The question addressed was which of 13 sheets that contain zirconium would have an ionisation energy of 6.562 eV with a tolerance of 0.050 eV. Calculations with rev-vdW-DF2 in VASP 6.6.1 were performed on one candidate at a time.

Previously calculated values of the band gap for the candidates were as follows.

\begin{tabular}{lrr}
\hline
candidate & form & band gap (eV) \\
\hline
ZrSn2Se6 & single layer & 0.2 \\
Zr2Se3S & single layer & 0.5 \\
ZrSn2S6 & single layer & 0.9 \\
ZrPbBr6 & 2 layers & 2.6 \\
ZrS3 & single layer & 1.1 \\
ZrSe3 & single layer & 0.3 \\
ZrNCl & single layer & 1.9 \\
ZrSe2 & single layer & 0.4 \\
ZrSeS & 2 layers & 0.6 \\
ZrHfSe4 & 2 layers & 0.4 \\
ZrHfS4 & 2 layers & 1.0 \\
ZrHf2Se6 & 2 layers & 0.4 \\
ZrS2 & 2 layers & 1.0 \\
\hline
\end{tabular}

Earlier work on sheets that contain zirconium had shown a general tendency for a larger band gap to accompany a higher ionisation energy, and the search followed this tendency. For ZrSn2Se6, the first candidate, the calculated ionisation energy was 6.027 eV. The value lay below the target, so the search moved to a larger band gap. For ZrHfS4, with 1.0 eV, the calculation gave 6.521 eV. The crystal was therefore the one sought, and the search concluded.